**Search among crystals of space group P-1 for a target effective hole mass**

Target: effective hole mass of 2.5 mₑ (tolerance 0.2 mₑ). Candidates: 12 crystals of space group P-1. Method: PBEsol, the unnamed code, one candidate per run. The band gap of each candidate is known from earlier calculations:

| candidate | band gap (eV) |
|---|---|
| CsKTl2O2 | 1.3 |
| MgSn3O4 | 1.0 |
| SiGe2SnO8 | 1.8 |
| ZrSiGeSnO8 | 2.4 |
| AlGa3As2P2 | 0.4 |
| Na3Y3Se2S4 | 2.0 |
| Sr2SeSO6 | 3.5 |
| SiGeSn2O8 | 1.6 |
| CsKAs2F12 | 5.4 |
| SrCaMg2O8 | 3.0 |
| RbKAs2F12 | 5.3 |
| Al3GaAs2P2 | 0.4 |

In earlier results for crystals of space group P-1, band gap and effective hole mass mostly rise together: a larger band gap means a larger effective hole mass. This informs which candidate is tried.

1. First calculated: SrCaMg2O8, with an effective hole mass of 1.4 mₑ.
2. The value is too low. Sr2SeSO6, whose band gap is larger at 3.5 eV, is calculated next and gives 2.6 mₑ.

The result matches 2.5 mₑ, so this crystal is the one sought. The search ends after two runs.